### Selecting one of the crystals of four elements by its mean nearest-neighbour distance

This experiment searches 14 crystals of four elements for a mean nearest-neighbour distance of 2.49 Å, with a tolerance of 0.03 Å. The mean nearest-neighbour distance of each candidate is obtained separately with SevenNet-l3i5 in SevenNet.

Already available for all candidates is the mean atomic mass, tabulated below.

| candidate | structure | mean atomic mass (u) |
|---|---|---|
| CaZr2SnO6 | P4/mmm | 44 |
| AlGaAg2O4 | P-3m1 | 47 |
| AlGaIn2S6 | R3 | 52 |
| Ti4AlMo2Sn | R-3m | 66 |
| Ba2TaGaO6 | Fm-3m | 62 |
| Ga4In2Sb5P | Pm | 96 |
| Sc2Al2InN5 | Immm | 33 |
| CuAgGeS3 | Cm | 57 |
| Cd4Te2SeS | Amm2 | 102 |
| Zn4Cu2AuPt | Pmmm | 98 |
| Fe6Ni3Ir2Ru | Cmmm | 83 |
| LuScTi2O7 | C2 | 39 |
| KZr2BiO6 | Amm2 | 53 |
| KNb2BiO6 | I-42m | 53 |

The choice is guided by earlier results for crystals of four elements: in most of them, a higher mean atomic mass is accompanied by a larger mean nearest-neighbour distance.

The search starts with LuScTi2O7, which gives 1.90 Å. The result falls short of the target. The next candidate therefore has a higher mean atomic mass: Ga4In2Sb5P (96 u), which gives 2.61 Å. Estimate (straight line through the last two results): mean atomic mass about 86 u. Nearest remaining: Fe6Ni3Ir2Ru (83 u). Result: 2.48 Å. The result matches the target of 2.49 Å, so this crystal is the one looked for, found after three runs.